Calculations with PBEsol in VASP are used, one candidate at a time, to find which of 11 crystals of four elements has an effective hole mass of 0.606 mₑ to within 0.040 mₑ.

Earlier calculations give the minimum direct gap of each candidate, as listed below.

```
candidate	structure	minimum direct gap (eV)
NaLaZr2O6	Amm2	3.624
ScGa2In3N6	C2	1.306
Y2Al2Ga3N7	R3m	1.272
Mg2ZnPbTe4	Cm	1.536
CsKZnSe2	P-4m2	1.060
Cd4Te2SeS	P-42m	0.419
GaIn2AsP2	I-4m2	0.381
Al3Ga2As4N	I-4m2	0.398
TaAlPb2O6	Fm-3m	2.617
Sr2HfPbO6	P4/m	1.792
Al7Sb2As4P	R3m	0.711
```

Earlier results for crystals of four elements show that those with a larger minimum direct gap mostly have a larger effective hole mass. This guides the choice among the candidates.

The first candidate is Cd4Te2SeS, with an effective hole mass of 0.134 mₑ. The result is too low, so the next candidate should have a larger minimum direct gap: Mg2ZnPbTe4, at 1.536 eV, which gives 0.579 mₑ. This crystal is therefore the one that was sought.